For AlBAsN (R3m), which pressure gives a lattice parameter a of 3.2630 Å within 0.0020 Å? Calculations with PET-OMat-S in UPET 0.3.1 answer this. Runs are possible at 0, 2, 4 and 6 GPa only.

We begin at 4 GPa and get 3.2486 Å.

Current result: too low. From physics, pressure usually shortens the lattice parameters. So the search moves to 0 GPa. Result: 3.2774 Å.

By a straight line through the last two results, the target lies at about 2.0 GPa. Closest setting: 2 GPa. It gives 3.2626 Å.

This is within the tolerance. The search ends after three runs.